The aim of this search is a density of states near the Fermi level of 1.26 states/eV per atom within 0.04 states/eV per atom among 12 crystals that contain iridium. The density of states near the Fermi level of each candidate was calculated individually with LDA in SIESTA 5.4.2. The structures used here are those obtained from an earlier relaxation with PBEsol.

I used the already known mean atomic masses of the candidates, collected in the following table.

```
candidate,mean atomic mass (u)
Al4Co2NiIr (Pmm2),59.6
IrRu3Ge4 (R3),98.2
PtIr7 (Fmm2),192.6
IrSn2 (fluorite),143.2
Co3Ni2IrRu2 (Pmmm),86.1
SrIr2 (cubic Laves),157.4
IrO2 (rutile),74.7
Pt5Ir4 (I4/mmm),193.8
Al4NiIrRu2 (Pmm2),70.1
RhIrO4 (Cmmm),59.9
AlCoCuIr (I-4m2),85.4
IrRuSi4 (R-3m),67.6
```

I picked the next candidate using a trend seen in earlier results for crystals that contain iridium, where those with a higher mean atomic mass mostly also have a higher density of states near the Fermi level. The first candidate is IrRuSi4, whose density of states near the Fermi level comes out as 0.41 states/eV per atom. The value is below the target. Moving to a higher mean atomic mass, I calculated SrIr2, whose mean atomic mass is 157.4 u, and found 1.05 states/eV per atom. A straight line through the last two results puts the target at a mean atomic mass of about 186.9 u. Of the remaining candidates, PtIr7 comes nearest (192.6 u), and it gives 1.24 states/eV per atom. The search therefore ends here, with this crystal as the one sought.